## Locating the pressure at which Pt (fcc) reaches a target lattice parameter a

This section describes a search: at which pressure does the lattice parameter a of Pt (fcc) come to 3.891 Å, within 0.001 Å? The calculations were done with revTPSS, using VASP. Keep in mind that calculations can be run only at 0, 1.5, 3, 4.5 and 6 GPa, so the answer has to be one of these settings.

Our starting point is 0 GPa, which gives 3.916 Å. The result so far is too high, and pressure usually shortens the lattice parameters. On that basis the search continues with 1.5 GPa, which returns 3.910 Å.

A straight line through the last two runs reaches the target at about 6.3 GPa. The nearest available setting is 6 GPa, which gives 3.891 Å. This is within the tolerance, so the search ends here.